We want the share of P replaced by Sb at which NaMgP (P6_3mc) has a mean nearest-neighbour distance of 2.79 Å, to within 0.01 Å. The runs below use PBEsol in the unnamed plane-wave code. Only the settings 0, 25, 50, 75 and 100 % can be used here, so any value in between has to be judged from these runs.

At 50 %, the result is 2.71 Å.

The value is below the target. With only one point we cannot tell the direction, so we try 0 %, which gives 2.64 Å.

The value moved away from the target, so we reverse and try 75 %. The result is 2.79 Å.

That result is close enough to the target, and the search ends.